I look among 12 crystals of space group P4/nmm for one with an elastic constant C11 of 234 GPa, within 10 GPa. Each candidate is calculated separately with PBE in the unnamed plane-wave code. The table below lists the volume per atom of each candidate, taken from earlier calculations.

\begin{tabular}{lr}
\hline
candidate & volume per atom (Å³) \\
\hline
HfTaN & 14.6 \\
ZrCoP2 & 14.4 \\
ScInN2 & 12.3 \\
NaLaSO & 20.2 \\
InAlN2 & 11.0 \\
LaZnSbO & 21.8 \\
LuHS & 14.5 \\
LaMgBiSb & 29.3 \\
ZrIrP2 & 16.1 \\
NbCr2WN2 & 11.0 \\
ZrSiTe & 22.9 \\
MoSiAs & 15.6 \\
\hline
\end{tabular}

Among crystals of space group P4/nmm, earlier results show that a larger volume per atom mostly comes with a lower elastic constant C11. So I use the volume per atom to decide which candidate to try.

For NaLaSO, the first candidate, I get an elastic constant C11 of 121 GPa. The result is below the target. I therefore choose MoSiAs, with a smaller volume per atom of 15.6 Å³, and get 238 GPa. This is the crystal I was looking for, so the search ends after two runs.